Target: a mean nearest-neighbour distance of 2.802 Å, within 0.030 Å, for one of 14 crystals of space group P4/mmm. Calculations are done one at a time with r2SCAN in the unnamed plane-wave code.

Already available for all candidates is the mean atomic mass:

| candidate | mean atomic mass (u) |
|---|---|
| In4AgAu | 127.4 |
| ZnCuO2 | 40.2 |
| Ru2WMo | 120.5 |
| TiSnPb2O6 | 67.7 |
| HfTiGe2O6 | 46.8 |
| Al5Co4Pt | 56.6 |
| Hg2TeS | 140.2 |
| Al5CuWMo | 59.8 |
| TiAlBi2O6 | 58.9 |
| CuPtTe2 | 128.5 |
| AlRh2Mo | 82.2 |
| InPt5Pb | 185.3 |
| TaAl2Rh | 84.5 |
| YAlN2 | 36.0 |

Guide for the choice: in earlier results for crystals of space group P4/mmm, mean atomic mass and mean nearest-neighbour distance mostly rise together.

Starting with TiSnPb2O6, the mean nearest-neighbour distance comes out at 2.137 Å.

The result lies below the target. The next candidate therefore has a higher mean atomic mass: InPt5Pb, at 185.3 u, which gives 2.809 Å.

InPt5Pb meets the target with 2.809 Å, after two runs.